Which of 11 crystals of space group P3m1 has a minimum direct gap of 1.07 eV, within 0.05 eV? We calculate the minimum direct gap with PBEsol in the unnamed code, one candidate at a time. The next table collects the formation energy for each candidate, as found in earlier calculations.

```
candidate	formation energy (eV/atom)
TiZnN2	-0.92
YGaP2	-0.56
Al5InN6	-1.16
Si7Ge5	0.02
Cu2ICl	-0.30
LiCuBrCl	-1.03
GaAl3As4	-0.40
Zn3Hg3Se2S4	-0.44
B3Sb2As	0.29
MgZn5Se2S4	-0.86
HfSiSn2O8	-2.10
```

The choice follows a trend seen in earlier results for crystals of space group P3m1. Those with a higher formation energy mostly have a smaller minimum direct gap. We begin the search with Al5InN6 and obtain 1.46 eV. Since the value lies above the target, we move to a higher formation energy and take MgZn5Se2S4, at −0.86 eV/atom. It yields 1.60 eV. The result for MgZn5Se2S4 moves away from the target, against the rule of thumb, so the formation energy does not decide everything. Since the value lies above the target, we move to a higher formation energy and take GaAl3As4, at −0.40 eV/atom. It yields 1.06 eV. So this is the crystal we want. The search takes three runs in total.